## VGaSb4O10 (Cm): matching a target volume per atom through the biaxial strain in the (001) plane

The task was to find the biaxial strain in the (001) plane that brought the volume per atom of VGaSb4O10 (Cm) to 15.04 Å³, within 0.03 Å³. Each run was a PET-OMat-S calculation done in UPET. We could only run calculations at -2.4, -1.6, -0.8 and 0 %, so we limited the search to these settings.

Our first run was at −2.4 %. It gave 14.83 Å³.

We were too low at this stage. Since stretching a crystal usually gives it more volume, we moved to −1.6 %, on the side that should correct this. That run gave 15.03 Å³.

This met the target of 15.04 Å³ within the tolerance, so we stopped.